At which biaxial strain in its plane does the film height of PtSnSe4 (single layer) reach 3.052 Å, within 0.006 Å? Calculations with PET-OMat-S in UPET 0.3.1 answer this. Calculations are available only at -1.2, 0, +1.2 and +2.4 %.

The search starts at +1.2 %, which gives 2.972 Å. Too low, but a single run gives no direction. A second run at -1.2 % gives 3.055 Å. This meets the target of 3.052 Å within the tolerance after two runs.